## Screening crystals that contain phosphorus for a target density

Out of 10 crystals that contain phosphorus, we want the one with a density of 4.6 g/cm³, within 0.1 g/cm³. Calculations use MACE-MPA-0+D3(BJ) in MACE and treat one candidate at a time. For each candidate we already have the mean atomic mass, which is shown here.

| candidate | mean atomic mass (u) |
|---|---|
| Ca3Ag3As2P (P-62m) | 69.41 |
| Al4GaP5 (I-4m2) | 33.25 |
| B2SbP (R3m) | 43.59 |
| Al2Ga5InSb2P6 (Pm) | 59.17 |
| Al3AsP2 (Cc) | 36.30 |
| In3SbAsP (Imm2) | 95.35 |
| Al3As2P (Imm2) | 43.63 |
| GaIn4P5 (R3m) | 68.39 |
| Al2GaInP4 (Pmm2) | 45.30 |
| GaInSbP (P3m1) | 84.32 |

Earlier results for crystals that contain phosphorus show that those with a higher mean atomic mass mostly have a higher density. We use this to decide which candidate to try next.

Our first candidate, Al3AsP2, gives 2.9 g/cm³. As the value falls short of the target, the next candidate is chosen with a higher mean atomic mass. This is Ca3Ag3As2P (69.41 u), which yields 5.7 g/cm³. Drawing a straight line through the last two results, we expect the target at a mean atomic mass of roughly 56.40 u. We take Al2Ga5InSb2P6 (59.17 u) and obtain 4.3 g/cm³. A straight line through the last two results puts the target at a mean atomic mass of about 61.36 u. Of the crystals left, GaIn4P5 comes nearest (68.39 u), and it gives 4.6 g/cm³. This is the crystal that meets the target of 4.6 g/cm³, so the search is complete.